This search looks for the biaxial strain in the (0001) plane that gives Al3Ga3SbAs5 (P3m1) a density of 4.66 g/cm³, within 0.01 g/cm³. All runs use GFN1-xTB in tblite. The available settings are -2, -1, 0, +1 and +2 %, and no others can be run.

We start at 0 % and get 4.60 g/cm³.

We know that stretching a crystal usually lowers its density. With the current value too low, that points toward −1 %, which comes out at 4.66 g/cm³.

That meets the target: at −1 % we get 4.66 g/cm³, close enough to 4.66 g/cm³. It took two runs in total.